**Locating a crystal with a chosen maximum zone-centre phonon frequency without LO shift among crystals that contain sulfur**

We searched 12 crystals that contain sulfur for a maximum zone-centre phonon frequency without LO shift of 365.94 cm⁻¹ (within 10.00 cm⁻¹). The maximum zone-centre phonon frequency without LO shift of each candidate was computed in turn with MACE-MPA-0 in MACE. For reference, the table below lists the mean nearest-neighbour distance of each candidate, taken from earlier calculations.

| candidate | structure | mean nearest-neighbour distance (Å) |
|---|---|---|
| ZnBeS2 | P3m1 | 2.1759 |
| NbAlCd2S6 | R3 | 2.4215 |
| Zn7HgS8 | P3m1 | 2.3718 |
| Ge5SeS4 | Immm | 2.7237 |
| Pb5SeS4 | R-3m | 3.0228 |
| Mg2Hg2SeS3 | R3m | 2.5213 |
| CaOsS3 | Pnma | 2.4548 |
| TiSnS2O2 | Cmmm | 2.2037 |
| Zn3HgSe2S2 | Cm | 2.4289 |
| NaMoS3 | cubic perovskite | 2.5588 |
| InCuSO | Pmm2 | 2.1696 |
| ZnPb2Se2S | I-4m2 | 2.6998 |

We are guided by earlier results for crystals that contain sulfur, in which a larger mean nearest-neighbour distance mostly came with a lower maximum zone-centre phonon frequency without LO shift.

1. The search starts with ZnBeS2, which gives 516.54 cm⁻¹.
2. The result exceeds the target, which points to a larger mean nearest-neighbour distance. We therefore take Mg2Hg2SeS3 (2.5213 Å) and obtain 348.05 cm⁻¹.
3. Following a straight line through the previous two results, the target lies at a mean nearest-neighbour distance of about 2.4846 Å. We therefore take CaOsS3, whose mean nearest-neighbour distance of 2.4548 Å is closest among the rest, and obtain 372.80 cm⁻¹.

This is close enough to 365.94 cm⁻¹ to satisfy the tolerance, and we take this crystal as the result.